**On the biaxial strain in the (001) plane required for a given density of states near the Fermi level in Sr3HfMn2O9 (P4/mmm)**

Using VASP 6.6.1 and r2SCAN+rVV10, a series of runs was performed on Sr3HfMn2O9 (P4/mmm) to locate the biaxial strain in the (001) plane at which its density of states near the Fermi level equals 0.206 states/eV per atom within 0.010 states/eV per atom. All calculations start from structures relaxed with r2SCAN. Runs can be carried out at -2.25, -1.5, -0.75 and 0 % and at no other settings.

At 0 %, the initial calculation yields 0.279 states/eV per atom. With the first run at the outermost setting and its value too high, only settings on the opposite side are left to consider. The next run, at -0.75 %, gives 0.271 states/eV per atom. Continuing beyond the last setting to -1.5 % gives 0.239 states/eV per atom, as the previous step had not gone far enough. Fitting a straight line to the two most recent points suggests about -2.27 %. The closest setting that can be used is -2.25 %, where the result is 0.180 states/eV per atom. Neither -2.25 % nor -1.5 %, the two neighbouring settings whose results enclose 0.206 states/eV per atom, comes within the tolerance. The nearer result belongs to -2.25 % and amounts to 0.180 states/eV per atom. A linear estimate between the two points gives about -1.92 % for the target.